A crystal with the wanted degree of spin polarisation near the Fermi level among crystals that contain silicon

To find a degree of spin polarisation near the Fermi level of 68.8 % within 2.0 % among 10 crystals that contain silicon, we calculated the candidates one at a time with optB88-vdW in SIESTA. All geometries were relaxed with PBEsol first, and the values here were calculated on those.

Here is the mean atomic mass of every candidate, known beforehand:

| candidate | mean atomic mass (u) |
|---|---|
| Mn2Ni4AuSi (R-3m) | 71 |
| La2MnSiO6 (P4/mmm) | 46 |
| Mn2CdNi4Si (R-3m) | 61 |
| Mn2Ni4HgSi (R-3m) | 72 |
| MgMn2Ni4Si (R-3m) | 50 |
| CoRuSi2 (P2_1) | 54 |
| Co3Pd3Si2Ge (Pm) | 69 |
| La2NiSiO6 (P4/mmm) | 46 |
| Mn2ZnNi4Si (R-3m) | 55 |
| CdCoIrSi (P4mm) | 98 |

In earlier results for crystals that contain silicon, the ones with a higher mean atomic mass have mostly had a lower degree of spin polarisation near the Fermi level. We use this to pick the next candidate.

First up is CoRuSi2. Its degree of spin polarisation near the Fermi level comes out at 11.2 %.

That is too low, so next comes a crystal with a lower mean atomic mass: La2MnSiO6, at 46 u. It gives 70.1 %.

So this is the crystal we were looking for.